### Screening crystals of space group I-4m2 that contain phosphorus for a chosen band gap

Of 11 crystals of space group I-4m2 that contain phosphorus, one was sought with a band gap of 0.264 eV, within 0.050 eV. The band gap was calculated candidate by candidate, using LDA in GPAW. The calculations started from structures already relaxed with PBEsol.

Before the runs, the mean atomic mass of all candidates was available, as follows.

```
candidate	mean atomic mass (u)
GaIn2P3	65.4
AlGa2SbP2	58.4
AlGa2AsP2	50.5
AlIn2P3	58.3
Ga3PN2	44.7
AlIn2SbP2	73.4
Ga3Sb2P	80.6
In3SbP2	88.0
Ga3Bi2P	109.7
Al2GaP3	36.1
Ga3As2P	65.0
```

The next candidate was chosen using earlier results for crystals of space group I-4m2 that contain phosphorus, in which a higher mean atomic mass mostly came with a smaller band gap.

First candidate: AlGa2AsP2. Its band gap came out as 1.307 eV. Result too high. Moved to a higher mean atomic mass with Ga3Sb2P (80.6 u): 0.000 eV. Fitting a straight line to the last two results pointed to a mean atomic mass of about 74.5 u. Next was AlIn2SbP2, with 73.4 u, the nearest available. Result: 0.289 eV. That matched the target of 0.264 eV within the tolerance, and the search among crystals stopped here.